**Finding the pressure that gives HgTe (zinc blende) a target volume per atom**

Aim: find the pressure at which HgTe (zinc blende) has a volume per atom of 33.249 Å³, within 0.200 Å³, using PBEsol in VASP 6.6.1. The only available settings are 0, 2, 4, 6 and 8 GPa.

The search starts at 0 GPa, which gives 34.605 Å³. Pressure lowers the volume per atom. With the current value too high, the next setting is 4 GPa, which yields 32.011 Å³. Drawing a straight line through the last two results puts the target near 2.1 GPa. The closest available setting is 2 GPa, which gives 33.163 Å³. The target, 33.249 Å³, is reached within tolerance, so the search ends here after three runs.